For a set of 15 crystals that contain calcium, a candidate with a band gap of 1.23 eV, within 0.20 eV, was sought. The calculations were performed with Quantum ESPRESSO 7.5 and PBEsol, one candidate at a time.

The table below summarizes the mean atomic mass of the candidates, which was known prior to the search.

\begin{tabular}{lrr}
\hline
candidate & structure & mean atomic mass (u) \\
\hline
CaSO4 & P6\_222 & 22.7 \\
SrCaZr2O6 & P4mm & 40.6 \\
CaGeSnO5 & C2/c & 38.9 \\
Ca6ZrO8 & Fm-3m & 30.6 \\
CaMgS2 & Fd-3m & 32.1 \\
SrCaPb2O6 & I-42m & 63.8 \\
CaMg2As2 & P-3m1 & 47.7 \\
CaCO3 & Pnma & 20.0 \\
SrCaLi2H6 & P4/mmm & 14.8 \\
Ca2VBO6 & R3 & 23.8 \\
Ca2NbSbTe6 & P-3m1 & 106.0 \\
Ca3Cd2Hg & P-3m1 & 90.9 \\
Ca3GeS & Imma & 45.0 \\
Ba2Ca2Zn3HgO8 & P4/mmm & 55.0 \\
Ca2TiSnO6 & Fm-3m & 34.3 \\
\hline
\end{tabular}

The choice of the next candidate was based on earlier results for crystals that contain calcium, according to which a higher mean atomic mass is mostly accompanied by a smaller band gap.

The calculation for CaCO3, chosen as the first candidate, yielded 4.75 eV.

The value being above the target, the next candidate was SrCaPb2O6, which has a higher mean atomic mass (63.8 u). It gave 0.23 eV.

Fitting a straight line to the last two results pointed to a mean atomic mass of about 54.1 u. Next was Ba2Ca2Zn3HgO8, with 55.0 u, the nearest available. Result: 0.00 eV.

With Ba2Ca2Zn3HgO8, the result departed from the target despite the rule of thumb, so the mean atomic mass is evidently not decisive on its own. The search was then continued. As the value was too low, CaGeSnO5 was taken next because of its lower mean atomic mass of 38.9 u. A value of 2.66 eV was obtained.

According to a linear estimate, the target corresponded to a mean atomic mass of about 47.6 u. The next candidate was CaMg2As2 (47.7 u), which gave 1.14 eV.

This crystal is therefore the one that was sought, and the search was ended.